## Which strain along [001] under uniaxial stress brings the uniaxial stress of Al5Co2PtRu2 (P4mm) to its target value

Using PBE in VASP, we searched for the strain along [001] under uniaxial stress that brings the uniaxial stress of Al5Co2PtRu2 (P4mm) to -6.78 GPa, with a tolerance of 0.60 GPa. The calculations could only be carried out at -2.4, -1.2, +1.2 and +2.4 %, so the answer has to be read from these settings.

The search opened with a run at -1.2 %, which gave -3.07 GPa.

Since more stretching needs more tensile stress, and the value found so far was too high, the search shifted to -2.4 %, where the result was -6.38 GPa.

That is close enough to the target of -6.78 GPa, and no further runs were needed.